Selection by electron affinity within a set of films that contain gallium

Among 12 films that contain gallium, which one has an electron affinity of 4.958 eV? The tolerance is 0.050 eV. Candidates are calculated one after another with TPSS in VASP. The geometries used here come from an earlier relaxation with PBEsol.

Earlier calculations provide one band gap per candidate. The table lists these values.

```
candidate            crystal structure                    film  band gap (eV)
AlGa2SbP2(11-20)                     –  8 Å, Sb at the surface          0.935
Al2GaAs3(100)                    I-4m2                   6.0 Å          0.287
Al2Ga4SbAsP4(11-20)                  –  8 Å, As at the surface          1.028
GaAlP2(11-20)                     P3m1                   7.7 Å          1.873
Ga3In2As4P(100)                  I-4m2                   4.1 Å          1.322
Al2Ga4BiSbP4(11-20)                  –  8 Å, Bi at the surface          0.887
Ga3AlAs4(11-20)                   P3m1                  10.0 Å          1.318
AlGa2In2P5(010)                   Imm2                   4.0 Å          1.768
AlGaIn3As5(11-20)                  R3m                   4.2 Å          1.704
Ga2InN3(100)                    Cmc2_1                  14.9 Å          1.187
Ga3InSbAs3(010)                     Cm                  10.4 Å          0.690
GaN(10-10)                           –  8 Å, Ga at the surface          1.685
```

Earlier results for films that contain gallium show that those with a larger band gap mostly have a smaller electron affinity. This trend guides the choice of candidates.

First, AlGa2In2P5(010) is calculated. The result is 3.615 eV.

Too low, so we move to a smaller band gap. The candidate is Al2GaAs3(100), at 0.287 eV. The calculation yields 4.977 eV.

This crystal meets the requirement. The search ends after two runs.